Tuning the biaxial strain in the (110) plane to reach a chosen minimum direct gap in Sr2TaGaO6 (Fm-3m)

The goal is a minimum direct gap of 5.78 eV for Sr2TaGaO6 (Fm-3m), within 0.02 eV. We look for the biaxial strain in the (110) plane that gives it. The runs use HSE06@PBE in GPAW 26.7.0. One point on the geometry. The structures come from an earlier relaxation with PBEsol. The catch is that runs exist for 0, +1, +2 and +3 % and for nothing in between.

Start with 0 %. The value comes out at 5.87 eV. With the extreme setting yielding an excessive value in the first run, the remaining candidates all lie on a single side. The subsequent calculation at +2 % returns 5.66 eV. The last two runs define a straight line. That line reaches the target around +0.9 %. So we go to +1 %, which gives 5.77 eV. This meets the target 5.78 eV within the tolerance. No more runs are needed.